## Selection from films that contain sulfur for a given electron affinity

9 films that contain sulfur are candidates. Target electron affinity: 5.0 eV, within 0.1 eV. Each is calculated in turn with PBEsol in PySCF. All structures had been relaxed with r2SCAN before these calculations. From earlier calculations, the candidates have the following band gaps.

<table>
<tr><th>candidate</th><th>crystal structure</th><th>film</th><th>band gap (eV)</th></tr>
<tr><td>KInS2(11-20)</td><td>R-3m</td><td>5.9 Å</td><td>1.597</td></tr>
<tr><td>Cd2SeS(10-10)</td><td>P6_3mc</td><td>11.0 Å</td><td>0.892</td></tr>
<tr><td>PtS(101)</td><td>P4_2/mmc</td><td>15.1 Å</td><td>0.267</td></tr>
<tr><td>ZnPbS2(11-20)</td><td>R3m</td><td>3.9 Å</td><td>1.954</td></tr>
<tr><td>Zr2HfS6(10-10)</td><td>P-3m1</td><td>8.1 Å</td><td>1.245</td></tr>
<tr><td>SnPb4Se3S2(11-20)</td><td>R-3m</td><td>8.5 Å</td><td>0.882</td></tr>
<tr><td>PbSnS2(010)</td><td>Amm2</td><td>8.1 Å</td><td>1.032</td></tr>
<tr><td>Li2S(110)</td><td>antifluorite</td><td>4.0 Å</td><td>3.581</td></tr>
<tr><td>Cd3Se2S(010)</td><td>Cmc2_1</td><td>3.7 Å</td><td>1.904</td></tr>
</table>

For films that contain sulfur, earlier results link a larger band gap mostly to a smaller electron affinity, which guides the next choice.

1. SnPb4Se3S2(11-20) first: 3.5 eV.
2. The value lies below the target, and a candidate with a smaller band gap is taken: PtS(101) (0.267 eV), which gives 5.0 eV.

Done: PtS(101) gives 5.0 eV, in two runs.